### The minimum direct gap of Rb2K3Cl5 (C2/m) as a function of biaxial strain in the (010) plane

The task is to find the biaxial strain in the (010) plane that brings the minimum direct gap of Rb2K3Cl5 (C2/m) to 5.16 eV within 0.01 eV. To this end, calculations were performed with PBEsol in GPAW. The runs are restricted to -1.2, 0, +1.2 and +2.4 %, and no other settings are available.

The initial run was made at 0 % and produced 5.13 eV. The result lies below the target. Since one run alone does not indicate the direction of change, a further calculation was performed at +2.4 %. It gave 4.95 eV. The last step went in the wrong direction, so the next run was made on the other side, at -1.2 %. It gave 5.16 eV. The search is therefore complete: -1.2 % gives 5.16 eV, which meets the target.